Which of 11 crystals of space group P-6m2 has a maximum zone-centre phonon frequency without LO shift of 339.5 cm⁻¹, within 20.0 cm⁻¹? We calculate the maximum zone-centre phonon frequency without LO shift one candidate at a time with PBEsol in the unnamed code. Each candidate's mean nearest-neighbour distance, taken from earlier calculations, is listed in the table.

| candidate | mean nearest-neighbour distance (Å) |
|---|---|
| CaLiPb | 2.99 |
| Sc2GaInO6 | 2.03 |
| InAg4 | 2.88 |
| La3PbAs3S | 2.88 |
| Fe7Ru | 2.40 |
| Cu2SeS | 2.48 |
| RbSn2AsBr2 | 3.11 |
| Sc2AlGaO6 | 1.94 |
| TiTaAg2 | 2.82 |
| Pb6SeS5 | 2.89 |
| Pb6TeSe5 | 3.00 |

Earlier results show that crystals of space group P-6m2 with a larger mean nearest-neighbour distance mostly have a lower maximum zone-centre phonon frequency without LO shift. The selection follows this trend. Pb6SeS5 is tried first, with a maximum zone-centre phonon frequency without LO shift of 228.9 cm⁻¹. To raise the result, the next candidate has a smaller mean nearest-neighbour distance: TiTaAg2 at 2.82 Å, yielding 220.4 cm⁻¹. The result of TiTaAg2 moved away from the target, against the rule of thumb, so the mean nearest-neighbour distance is not all that counts. The search continues. Since the value lies below the target, we turn to Cu2SeS, whose mean nearest-neighbour distance is smaller at 2.48 Å. It gives 222.2 cm⁻¹. This is too low, so a crystal with a smaller mean nearest-neighbour distance follows: Fe7Ru (2.40 Å), giving 328.3 cm⁻¹. Fe7Ru meets the target with 328.3 cm⁻¹, after four runs.